Finding the pressure that gives ZrNi2PtSi4 (Pm) a chosen volume per atom

For ZrNi2PtSi4 (Pm), the volume per atom is to reach 13.5 Å³, within 0.1 Å³. The pressure needed for this is found with PBEsol calculations in VASP. The available runs are limited to 0, 4, 8 and 16 GPa.

The search starts at 0 GPa. This gives 14.0 Å³. The result so far is too high. Since pressure lowers the volume per atom, the next setting is 8 GPa. It gives 13.2 Å³. A straight line through the last two runs reaches the target at about 5.0 GPa. The nearest setting available is 4 GPa. It gives 13.5 Å³. This meets the target of 13.5 Å³ within the tolerance. The search is complete.